## A target density among crystals of two elements

Here's a search through 10 crystals of two elements for a density of 7.7 g/cm³ (tolerance 0.3 g/cm³). Each density is an AM05 calculation in SIESTA, done one candidate at a time.

Known mean atomic mass for all candidates:

| candidate | mean atomic mass (u) |
|---|---|
| CaMg (R-3m) | 32.2 |
| GeBi3 (Cm) | 174.9 |
| Nb2S5 (Pmmn) | 49.4 |
| Ni3Ge (Cu3Au type) | 62.2 |
| Si3Ge (P-4m2) | 39.2 |
| Zn2C (Pnnm) | 47.6 |
| SnP (rock salt) | 74.8 |
| SiGe (NiAs type) | 50.4 |
| LiMg (CsCl type) | 15.6 |
| TiW (P4/mmm) | 115.9 |

For crystals of two elements, earlier results suggest that those with a higher mean atomic mass mostly have a higher density too. That helps narrow down which candidate to try.

The first candidate is TiW, and its density comes out at 12.0 g/cm³. Since the result is above the target, I picked a crystal with a lower mean atomic mass, Ni3Ge with 62.2 u, and got 9.4 g/cm³. A straight-line fit to the last two points suggests a mean atomic mass of about 27.1 u. That makes CaMg (32.2 u) the best remaining pick, and it comes out at 1.7 g/cm³. Going by a straight line through the last two results, the target sits at roughly 55.6 u in mean atomic mass. Next is SiGe (50.4 u), the closest match left, at 4.7 g/cm³. After four runs, I have to report that the search came up empty. The results and the search rule both point to a mean atomic mass somewhere between 50.4 u and 62.2 u, and there's no untried candidate in that interval. Ni3Ge's value of 9.4 g/cm³ was the nearest we got.